**Screening crystals that contain iridium by density of states near the Fermi level**

Calculations in SIESTA with LDA give the density of states near the Fermi level of one candidate at a time. The search covers 13 crystals that contain iridium. The target is 0.498 states/eV per atom, within 0.040 states/eV per atom. All structures come from an earlier relaxation with PBEsol.

Known beforehand is the mean atomic mass of each candidate:

```
candidate,mean atomic mass (u)
IrO2 (rutile),74.74
Co2NiIr (P3m1),92.19
Al2RhIr (P3m1),87.27
CoIr2 (CdI2 type),147.79
RhIr3 (P-6m2),169.89
Li3Zr2Ir3B (R3m),87.86
SrIr2 (cubic Laves),157.35
Al4NiIrRu2 (Pmm2),70.12
Al4NiRh2Ir (Pmm2),70.58
IrRu (WC type),146.64
MnAlNiIr (Pmmm),83.21
PdPt2IrSi4 (Pm),100.14
Ir2RuSi6 (I4/mmm),72.67
```

Among crystals that contain iridium, a higher mean atomic mass mostly goes with a higher density of states near the Fermi level. Earlier results show this. We use it to pick the next candidate.

The search begins with Co2NiIr. It gives 1.399 states/eV per atom. That is too high. So a crystal with a lower mean atomic mass comes next: Al4NiIrRu2, whose mean atomic mass is 70.12 u. It gives 0.214 states/eV per atom. Draw a straight line through the last two results. It reaches the target near a mean atomic mass of 75.41 u. The closest remaining candidate is IrO2 (74.74 u), which gives 0.479 states/eV per atom. That is close enough to 0.498 states/eV per atom. The search ends after three runs.